The question here is at which pressure the density of GaAlAs2 (R3m) reaches 4.381 g/cm³, within 0.006 g/cm³, and we answer it with PBE calculations in VASP. The calculations can only be carried out at 0, 0.5, 1 and 1.5 GPa, so the answer has to come from among these settings.

A first run at 0 GPa comes out at 4.328 g/cm³. Our current value is too low. Physics points the way here: pressure raises the density. Following that, we moved to 1 GPa and obtained 4.393 g/cm³.

The target falls between the values at 0 GPa and 1 GPa. A run at 0.5 GPa, in between, yields 4.361 g/cm³. We have to stop here without a match. The settings 0.5 GPa and 1 GPa sit next to each other, and their results bracket the target of 4.381 g/cm³, but both miss it by more than the tolerance allows. The better one is 1 GPa, at 4.393 g/cm³, and a straight line between them crosses the target near 0.81 GPa.